The question is which biaxial strain in the (0001) plane gives MnFe5 (P-3m1) a volume per atom of 10.993 Å³, with a tolerance of 0.020 Å³. Runs with PBEsol in VASP settle it. Our calculations admit no settings other than -1.5, -0.75, 0, +0.75 and +1.5 %.

We start the search at -1.5 %, which gives 10.547 Å³. So far the value is too low. Given that stretching a crystal usually gives it more volume, the search turns to -0.75 %, where the calculation yields 10.649 Å³. The last two runs, joined by a straight line, point to roughly +1.78 %. We choose +1.5 %, the nearest available setting, and find 10.985 Å³. This meets the target 10.993 Å³ within the tolerance and ends the search after three runs.